### Finding the strain along [0001] under uniaxial stress at which Cu (hcp) has the desired uniaxial stress

At what strain along [0001] under uniaxial stress does the uniaxial stress of Cu (hcp) reach −1.5 GPa, within 0.3 GPa? This is determined by calculations with EAM in LAMMPS. Only the settings -1.6, -0.8, +0.8 and +1.6 % are available for runs.

At +1.6 %, the first calculation yields 2.7 GPa. It is known that more stretching needs more tensile stress. With the current value too high, this points to +0.8 % as the next setting, which gives 1.5 GPa. Moving in the same direction, the next run is made at −0.8 %, since the last step fell short. The result is −1.3 GPa. Since this is within the tolerance, the search is closed, having taken three runs in total.